At which number of layers does the band gap of PbSnS2 (Amm2) come to 0.34 eV, within 0.07 eV? This is determined with rVV10 in the unnamed plane-wave code. No settings other than 1, 2, 3 and 5 layers were considered in the runs.

A first run at 1 layer gives 1.38 eV.

A value that is too high was obtained in the first run, which used the extreme setting. Only one side is therefore left, and 3 layers is run next, giving 0.35 eV.

This is within the tolerance, and the search is ended.